Crystals that contain silicon and their minimum direct gaps: finding a match

Let's find which of 12 crystals that contain silicon reaches a minimum direct gap of 3.962 eV, within 0.200 eV. The minimum direct gap of each candidate comes from PBE in GPAW, one at a time. Earlier calculations give us the mean nearest-neighbour distance for each candidate. They are collected here:

```
candidate          mean nearest-neighbour distance (Å)
Y2Si2O7 (Fd-3m)                                  1.915
Si9SnC2 (P3)                                     2.020
Si13Ge3 (Pm)                                     2.378
ZrSiO4 (I4_1/a)                                  1.754
TiSiN2O (Cm)                                     1.736
Si7GeC8 (Pm)                                     1.901
ZrSiO4 (P6_3mc)                                  1.694
HfSiGe2O8 (P2)                                   1.848
TiSi4GeN8 (F-43m)                                1.906
SiO2 (I4/mmm)                                    1.625
SiCO4 (C222_1)                                   1.434
HfSiO4 (P-3m1)                                   1.759
```

The choice is guided by earlier results for crystals that contain silicon, in which a larger mean nearest-neighbour distance mostly came with a smaller minimum direct gap.

We start with SiO2, and its minimum direct gap comes out at 5.302 eV. The result is above the target, so we pick a crystal with a larger mean nearest-neighbour distance, namely HfSiO4 at 1.759 Å, and get 3.861 eV. That is within the tolerance, so this crystal is the one we were looking for, found after two runs.